Task: find the pressure at which the lattice parameter c of Si2Bi2O (I4/mmm) reaches 10.46 Å, within 0.02 Å. Calculations with PBE in CP2K 2026.2 answer this. The available settings are 0, 1, 2 and 3 GPa, and nothing in between can be run.

The first run, at 0 GPa, gives 10.69 Å. The value so far is too high. Since pressure usually shortens the lattice parameters, the next setting is 2 GPa. It gives 10.45 Å. That is within the tolerance of the target, so the search ends. Between the runs, exactly 10.46 Å would fall near 1.92 GPa.